**The longitudinal speed of sound across crystals of space group R32 and the choice of a candidate**

We search 11 crystals of space group R32 for a crystal with a longitudinal speed of sound of 7.93 km/s, accepting deviations up to 0.10 km/s. Each candidate is calculated separately with MACE-MPA-0+D3(BJ) in MACE 0.3.16.

Already available for every candidate is the mean atomic mass, listed in the following table.

```
candidate,mean atomic mass (u)
MgHfO3,50.2
AlInSe3,75.7
MgGeO3,29.0
YInO3,50.3
AlInO3,38.0
AlInS3,47.6
AlGaSe3,66.7
YAlO3,32.8
YScO3,36.4
YGaO3,41.3
ScAlO3,24.0
```

In earlier results for crystals of space group R32, those with a higher mean atomic mass have mostly shown a lower longitudinal speed of sound, and the selection of candidates relies on this.

1. The calculation for AlInS3, the first candidate, yields 5.78 km/s.
2. Because the last result is too low, we move to ScAlO3, whose mean atomic mass of 24.0 u is lower. The calculation yields 9.20 km/s.
3. From the last two results on a straight line, the target lies at about 32.8 u in mean atomic mass. The run on YAlO3 (32.8 u) gives 7.77 km/s.
4. The straight line through the last two results hits the target near 31.8 u in mean atomic mass. Of the crystals left, MgGeO3 is nearest, with 29.0 u. It comes out at 7.87 km/s.

This crystal thus meets the target within the tolerance, which concludes the search after four runs.